At what pressure does the minimum direct gap of TiSiO4 (F-43m) come to 5.191 eV, within 0.020 eV? This is settled by calculations with r2SCAN in Quantum ESPRESSO 7.5. The crystal structures had been relaxed beforehand with PBEsol. Runs could be performed at 0, 2, 4 and 6 GPa and at no other settings.

The search starts at 2 GPa, which gives 5.089 eV. With the value too low and only one run so far, a second run at 6 GPa is needed. It yields 5.293 eV.

By a linear estimate from the last two runs, the target lies at about 4.0 GPa. The nearest setting, 4 GPa, yields 5.195 eV. This is close enough to the target, and three runs suffice.